The task is to find the share of Se replaced by Te at which the formation energy of InCuSeS (P1) reaches -0.370 eV/atom, within 0.006 eV/atom. This is answered by calculations with PBEsol in the unnamed code. The settings for which runs can be made are limited to 0, 25, 50, 75 and 100 %. Values between or beyond these cannot be calculated.

The search begins at 0 %, where the result is -0.431 eV/atom. The first run, at the extreme setting, gave a value that was too low, which leaves only one direction open. The run at 25 % comes next and yields -0.394 eV/atom.

A straight line through the last two runs reaches the target at about 41 %. The nearest available setting is 50 %, which gives -0.371 eV/atom. The target is thus met within the tolerance, and the search concludes after three runs.